Adjustment of biaxial strain in the (0001) plane to set the volume per atom of AlBN2 (R3m)

At which biaxial strain in the (0001) plane does the volume per atom of AlBN2 (R3m) come to 7.8 Å³, within 0.1 Å³? Runs with LDA in SIESTA 5.4.2 were made to find out. Runs were possible only at the following settings: -1.5, 0, +1.5 and +3 %.

The first run, at 0 %, gave 8.0 Å³. Because stretching a crystal usually gives it more volume and the value so far was too high, the setting -1.5 % was tried next. It gave 7.8 Å³. This was close enough to 7.8 Å³, and the search was closed after two runs.